**Search over pressure for a wanted electronic permittivity of ScAl3N4 (Pm-3m)**

The aim was to find the pressure at which the electronic permittivity of ScAl3N4 (Pm-3m) reached 5.864, within 0.005. Calculations with r2SCAN in the unnamed plane-wave code were used to answer this. Runs were possible only at the following settings: 0, 4, 8 and 12 GPa.

The first run, at 0 GPa, gave 5.961.

A value that was too high came from the first run, which had used the setting at the end of the range. The search therefore continued with 4 GPa on the only side left, and this run gave 5.925.

Following a straight line through the last two points, the target was expected at about 10.8 GPa. The next run, at 12 GPa, gave 5.867.

With the result within the tolerance around the target of 5.864, the search was complete after three runs.